I looked for the strain along [100] under uniaxial stress at which the density of SiGe2Sn3 (Cm) comes to 5.25 g/cm³, within 0.01 g/cm³, using r2SCAN in VASP. We can only run the calculations at -3.6, -2.4, -1.2 and 0 %.

The first setting is 0 %. The result is 5.21 g/cm³. The value so far is too low. Since stretching a crystal usually lowers its density, the next run was -1.2 %, which gave 5.25 g/cm³. The result is within the tolerance. The search is finished after two runs.